A hunt through crystals that contain sulfur for a target transverse speed of sound

Among 8 crystals that contain sulfur, we calculate the transverse speed of sound of one candidate at a time with vdW-DF-C09 in SIESTA, looking for one within 0.090 km/s of 3.133 km/s. The mean atomic mass of every candidate is already known:

| candidate | structure | mean atomic mass (u) |
|---|---|---|
| Ag2PbS2 | P-3m1 | 97.4 |
| WS2O | P4/mmm | 66.0 |
| WSO2 | P4/mmm | 62.0 |
| Ca2SO | P4/mmm | 32.1 |
| Li2ZnSnS4 | I-42m | 40.8 |
| Cs2HgS | Heusler | 124.6 |
| W2S5O | I4/mmm | 68.0 |
| CdPbSeS | R3m | 107.7 |

Among crystals that contain sulfur, a higher mean atomic mass has mostly gone together with a lower transverse speed of sound in earlier results. That helps decide which candidate to try. We start with Ca2SO, which comes out at 4.362 km/s. That is too high, so the next pick has a higher mean atomic mass: W2S5O, at 68.0 u. It gives 2.969 km/s. On a straight line through the last two results, the target falls at a mean atomic mass of about 63.8 u. So we try WSO2, the closest one left at 62.0 u, and get 3.862 km/s. A linear estimate from the last two results points to a mean atomic mass near 66.9 u. Of those still untested, WS2O is closest at 66.0 u, and it comes out at 3.462 km/s. The trail ends here without a match. The pattern in the data points to a mean atomic mass somewhere between 66.0 u and 68.0 u, but no candidate that is still untested lies in that range. Of the crystals we did try, W2S5O came nearest, with 2.969 km/s.